The question is which of 13 point defects in crystals that contain iodine has a change in volume per atom of 2.0 %, within 0.2 %. The change in volume per atom is calculated for one candidate at a time with r2SCAN in the unnamed plane-wave code. Earlier calculations provide the distance to the site's neighbours for all candidates, listed here.

```
candidate,crystal structure,defect,mean distance to neighbours (Å)
LaBi2IO4,P4/mmm,"Mg-doped, cell of 32 atoms",2.075
K3I2Cl,P-3m1,"S-doped, cell of 24 atoms",3.359
NaLiAu2I2Br4,P1,16.7% Se,2.671
ZnAg2I4,Pmn2_1,"Hg-doped, cell of 28 atoms",2.834
CsIO3,R3m,"P-doped, cell of 45 atoms",2.364
La2Al2I,P6_3/mmc,12.5% S,3.199
ThSnI6,P-31c,"Y-doped, cell of 32 atoms",3.040
Cd2As3I,C2/c,"Te-doped, cell of 36 atoms",2.864
FePI,Pmn2_1,"Sb-doped, cell of 24 atoms",2.511
Cs2SnI5Br,I4mm,"Sb-doped, cell of 36 atoms",2.894
MgCdPI,P3m1,"S-doped, −1% biaxial strain in the (0001) plane, cell of 36 atoms",2.546
Cs2PtI6,Fm-3m,"Al-doped, cell of 36 atoms",2.778
Ba2I2O,Ibam,"P-doped, cell of 50 atoms",2.993
```

For point defects in crystals that contain iodine, those whose distance to the site's neighbours is larger have mostly had a change in volume per atom that is smaller, according to earlier results. That guides which candidate comes next.

The first candidate is La2Al2I with 12.5% S, and its change in volume per atom comes out as −1.6 %. Since the value is too low, a smaller distance to the site's neighbours is needed. NaLiAu2I2Br4 with 16.7% Se has 2.671 Å and gives −2.4 %. NaLiAu2I2Br4 with 16.7% Se does not follow the rule of thumb: its result moved away from the target. So distance to the site's neighbours is not the whole story. The search goes on. Since the value is too low, a smaller distance to the site's neighbours is needed. Mg-doped LaBi2IO4 has 2.075 Å and gives 2.0 %. The search is complete after three runs, since this crystal is the one that was looked for.